Goal: a density of 6.92 g/cm³ ± 0.03 g/cm³ for Ag2PSe (R-3m), by varying the pressure. Calculations: PBE, SIESTA 5.4.2. Runs can be made at 0, 2.5, 5 and 7.5 GPa only.

First, at 7.5 GPa, the result is 7.49 g/cm³. Because pressure raises the density, a value that is too high calls for 2.5 GPa. Result: 7.14 g/cm³. The last two runs, joined by a straight line, point to about -0.6 GPa. At 0 GPa, the closest available, the result is 6.94 g/cm³. This matches 6.92 g/cm³ within the tolerance. The search ends after three runs.